The aim is to find which of 11 crystals that contain magnesium has a minimum direct gap of 4.01 eV, within 0.10 eV. The minimum direct gap is calculated for one candidate at a time with PBE+D3(BJ) in SIESTA 5.4.2. The crystal structures had been relaxed with PBEsol before these calculations. Known values of mean atomic mass for each candidate are given in the table.

| candidate | mean atomic mass (u) |
|---|---|
| MgZnGe2O6 (R3) | 33.1 |
| Ca2Mg2OF6 (Pmmn) | 23.5 |
| MgCu2SnS4 (I-4) | 49.8 |
| Mg2Zn2OF6 (Pmmn) | 28.1 |
| Mg3TeSeS (Imm2) | 51.9 |
| MgCdTe2 (P3m1) | 98.0 |
| MgGa2GeN4 (I-4) | 36.6 |
| MgZn2CdO4 (Cm) | 41.4 |
| MgCd2HgTe4 (Pm) | 120.0 |
| MgZnO2 (R3m) | 30.4 |
| Mg2Zn3O5 (Imm2) | 32.5 |

Earlier results for crystals that contain magnesium show that those with a higher mean atomic mass mostly have a smaller minimum direct gap. This was used to guide the choice.

The search begins with MgZnGe2O6, which gives 3.14 eV.

The result is too low, so a crystal with a lower mean atomic mass is chosen next: Ca2Mg2OF6, with 23.5 u. It gives 4.77 eV.

A straight line through the last two results puts the target at a mean atomic mass of about 28.0 u. Of the crystals left, Mg2Zn2OF6 comes nearest, at 28.1 u, and gives 4.06 eV.

This crystal is therefore the one that was looked for.